At which biaxial strain in the (100) plane does the minimum direct gap of SnPb2O4 (P4_2/mbc) reach 2.186 eV, within 0.007 eV? This is answered by calculations with PBE in GPAW. Within this protocol, a run can be made at each of -2.4, -1.2, 0, +1.2 and +2.4 %, and at no setting outside this list.

A first calculation at +1.2 % returns 2.097 eV. A second run at +2.4 % is needed, as the value is too low and one point alone cannot show which way to go. It yields 2.070 eV. A straight line through the last two runs reaches the target at about -2.8 %. The nearest available setting is -2.4 %, which gives 2.208 eV. The last two runs, joined by a straight line, point to roughly -1.6 %. The closest setting that can be used is -1.2 %, and it yields 2.172 eV. Settings -2.4 % and -1.2 % are adjacent, and their results enclose the target of 2.186 eV. Both miss it by more than the tolerance. The best available choice is -1.2 %, which gives 2.172 eV. A straight line between the two points crosses the target near -1.7 %.